Crystals that contain oxygen screened for basal-plane lattice thermal conductivity at 300 K

The search looks among 11 crystals that contain oxygen for one with a basal-plane lattice thermal conductivity at 300 K of 13.61 W/(m K) ± 2.00 W/(m K). Candidates are calculated one by one with r2SCAN in VASP 6.6.1.

For each candidate, the Debye temperature is known from earlier calculations:

```
candidate  structure  elastic Debye temperature (K)
TiO2        I4_1/amd                          600.8
SnO2        I4_1/amd                          423.7
SiO2          rutile                         1212.4
ZrHfO4        I4_1/a                          429.6
TeO3            R-3c                          621.1
SnO2          rutile                          548.5
Ti2N2O        I4/mmm                          522.8
ZrO2        P4_2/nmc                          523.2
SiO2          P3_221                          572.9
Zr3HfO8        I-42m                          465.7
Al2O3           R-3c                         1050.5
```

Earlier results for crystals that contain oxygen show that those with a higher Debye temperature mostly have a higher basal-plane lattice thermal conductivity at 300 K. This guides the choice of candidates. The first candidate is Zr3HfO8, with a basal-plane lattice thermal conductivity at 300 K of 3.85 W/(m K). The result falls short of the target. Moving to a higher Debye temperature, we take TiO2 (600.8 K), which gives 13.68 W/(m K). With this result the crystal in question is found, after two runs.